Matching a wanted effective electron mass within a set of crystals of space group P3m1 that contain selenium

We search 8 crystals of space group P3m1 that contain selenium for an effective electron mass of 0.11 mₑ, within 0.01 mₑ, running PBEsol in VASP for one candidate at a time. The table below lists the minimum direct gap for each candidate, taken from earlier calculations.

```
candidate   minimum direct gap (eV)
NaSbTeSe                        0.3
Zn4SeS3                         1.6
Mg3ZnSe4                        1.9
MgPbTeSe                        1.4
Zn4TeSe3                        0.5
Cd5SnSe4S2                      0.7
MgCd3TeSe3                      0.6
ZnSnSe2                         0.9
```

Earlier results for crystals of space group P3m1 that contain selenium point to a trend. A larger minimum direct gap mostly comes with a larger effective electron mass, so we pick candidates accordingly.

The calculation for Mg3ZnSe4, our first candidate, gives an effective electron mass of 0.16 mₑ. That result is too high, so a crystal with a smaller minimum direct gap comes next: MgPbTeSe, whose minimum direct gap is 1.4 eV. It gives 0.40 mₑ. The rule of thumb fails for MgPbTeSe, whose result moved away from the target. The minimum direct gap alone does not settle it, so we keep going. To lower the result, we select NaSbTeSe, with a smaller minimum direct gap of 0.3 eV. Its value is 0.10 mₑ. The result is close enough to 0.11 mₑ, so we have found the crystal we were after.